# Finding the thickness of a film with (100) faces that gives Li2ScInO4 (I-4m2) a chosen minimum direct gap

This example asks at which thickness of a film with (100) faces the minimum direct gap of Li2ScInO4 (I-4m2) equals 2.74 eV, to within 0.01 eV. We answer it by calculations in the unnamed plane-wave code with PBEsol. Calculations are available only at the following settings: 4.2, 6.4, 8.5 and 10.6 Å.

A first run at 6.4 Å yields 2.94 eV. This is too high, and a single run does not show which way to go. So a second run is made at 10.6 Å. It gives 2.97 eV. Moving in that direction made things worse, so we try 4.2 Å on the opposite side and obtain 2.74 eV. That is close enough to 2.74 eV, and the search stops after three runs.